# Search among yttrium-doped crystals for a target substitution energy

The aim is to find, among 15 yttrium-doped crystals, one with a substitution energy of 0.82 eV, within 0.10 eV. Candidates are calculated one by one with SevenNet-0 in SevenNet.

Previously calculated change in volume per atom for each candidate:

| candidate | crystal structure | defect | change in volume (%) |
|---|---|---|---|
| Sr2Ca2SiGe | Pmn2_1 | Y-doped, cell of 24 atoms | -0.453 |
| SrPd2Ge2 | I4/mmm | Y-doped, cell of 25 atoms | -2.112 |
| BaSnO3 | cubic perovskite | Y-doped, cell of 35 atoms | 0.351 |
| HfO2 | P2_1/c | Y-doped, cell of 24 atoms | 2.865 |
| BaSrO2 | P4/mmm | Y-doped, cell of 32 atoms | -2.782 |
| ScFe2 | cubic Laves | Y-doped, cell of 24 atoms | 1.991 |
| La2O3 | Ia-3 | Y-doped, cell of 40 atoms | -1.059 |
| ScP | rock salt | Y-doped, cell of 32 atoms | 1.530 |
| ZrO2 | P2_1/c | Y-doped, cell of 24 atoms | 2.379 |
| ZrHf3O8 | Pmm2 | Y-doped, cell of 24 atoms | 2.958 |
| SrTiO3 | P4/mmm | Y-doped, +1% biaxial strain in the (001) plane, cell of 30 atoms | -1.291 |
| ScAlIn2O6 | R3 | Y-doped, cell of 40 atoms | 3.833 |
| ZrN | rock salt | Y-doped, cell of 32 atoms | 1.006 |
| LiSc2Pt | Heusler | Y-doped, cell of 32 atoms | 1.685 |
| ScAl2 | cubic Laves | Y-doped, cell of 24 atoms | 1.582 |

Trend from earlier results, limited to yttrium-doped crystals: larger change in volume per atom, mostly higher substitution energy. Candidates are picked accordingly.

Run 1 is Y-doped SrTiO3. Its substitution energy is -0.38 eV. This is too low, so the next candidate has a larger change in volume per atom: Y-doped BaSnO3, with 0.351 %. It gives -0.49 eV. Contrary to the rule of thumb, Y-doped BaSnO3 is further from the target than the previous candidate. The change in volume per atom is not the only factor. To bring the value up, Y-doped ZrO2 is taken next, with a larger change in volume per atom of 2.379 %. It gives 1.84 eV. From the last two points, a linear estimate points to a change in volume per atom of roughly 1.491 %. Y-doped ScP, with 1.530 %, is the nearest candidate left. Its result is -0.07 eV. The straight line through the last two results reaches the target at a change in volume per atom of about 1.926 %, and Y-doped ScFe2 (1.991 %) is closest among those left. It gives 0.85 eV. The target value 0.82 eV is met by this crystal, and the search stops.